Target: mean nearest-neighbour distance of WS2 (R3m) equal to 2.4437 Å, tolerance 0.0060 Å. Variable: share of S replaced by Se. Method: PBE+D3(BJ). Program: VASP. Runs are available only at the following settings: 0, 25, 50, 75 and 100 %.

Starting at 25 %, the result is 2.4262 Å.

Result too low. To establish the direction, the next run is at 50 %: 2.4463 Å. This meets the target within the tolerance, which concludes the search.